**SiC (R3m): volume per atom as a function of strain along [0001] under uniaxial stress**

The question is at which strain along [0001] under uniaxial stress the volume per atom of SiC (R3m) reaches 10.28 Å³, within 0.02 Å³. Calculations with PBEsol in VASP answer it. Runs are available only at the following settings: -2, -1, 0, +1 and +2 %.

At 0 % the result is 10.35 Å³. It is known that stretching a crystal usually gives it more volume. The value reached so far is too high. The next run therefore uses -2 %. Its result is 10.19 Å³. The last two runs define a straight line. It meets the target at about -0.9 %. At -1 %, the nearest setting, the value is 10.27 Å³. This lies within the tolerance, and the search ends.

The runs are summarized below. The rows follow the sequence of calculations.

```
strain (%)	volume per atom (Å³)
0	10.35
-2	10.19
-1	10.27
```